Target: a band gap of 2.79 eV for Zn2SiGeN4 (Pc), within 0.03 eV. Setting varied: biaxial strain in the (001) plane. Method: PBEsol in VASP. The data set covers -2, -1, 0, +1 and +2 % and no other settings.

The first run, at -2 %, gives 2.89 eV. The first result, from an end setting, was too high. Settings on one side are all that is left. We try 0 % next. The result is 2.68 eV.

The last two runs give a linear estimate of about -1.0 %. The next run is at -1 %, the nearest available setting. It gives 2.80 eV. The run at -1 % gives 2.80 eV and meets the target of 2.79 eV. It took three runs in all.